At which strain along [010] under uniaxial stress does the volume per atom of Cs3RbCl4 (Cmmm) come to 36.299 Å³, within 0.040 Å³? We answer this with PET-OMat-S calculations in UPET 0.3.1. At present, runs can be done only at -1, 0, +1 and +2 %.

The first run, at -1 %, gives 35.757 Å³. It is known that stretching a crystal usually gives it more volume. With the value too low, the next setting is 0 %, and it gives 36.015 Å³.

A straight line through the last two runs reaches the target at about +1.1 %. The nearest available setting, +1 %, gives 36.274 Å³. This is within tolerance of the target, so the search ends.